**Target maximum atomic spin moment of VWSe2N2 (P4/mmm) and the corresponding biaxial strain in the (001) plane**

The question is at which biaxial strain in the (001) plane the maximum atomic spin moment of VWSe2N2 (P4/mmm) comes to 0.97 μB, within 0.02 μB. It was answered by calculations with PBE+D3(BJ) using GPAW. No settings other than -3, -1.5, 0, +1.5 and +3 % can be used in the calculations.

The search was begun at +1.5 %, where 1.03 μB was obtained. As the value was too high and the direction of change was not yet known, a second run was made at 0 %. It gave 0.92 μB. No setting was found to meet the target. Results for 0 % and +1.5 %, which are adjacent among the available settings, enclose 0.97 μB, yet both lie outside the tolerance. Linear interpolation places the target near +0.7 %. The closest result, 0.92 μB, was obtained for 0 %.